**Ti2Al3Ru3 (P-4m2): finding the biaxial strain in the (100) plane that gives the wanted volume per atom**

The task is to find the biaxial strain in the (100) plane that brings the volume per atom of Ti2Al3Ru3 (P-4m2) to 14.56 Å³, within 0.01 Å³. Calculations with PBE in VASP answer it. At present the workflow accepts just the settings -1.6, -0.8, 0, +0.8 and +1.6 %.

The first result is 14.50 Å³, at -1.6 %. The last run leaves the value too low. It is known that stretching a crystal usually gives it more volume. Accordingly, the next run takes -0.8 %, giving 14.56 Å³. This lies within the tolerance, and the search closes after two runs.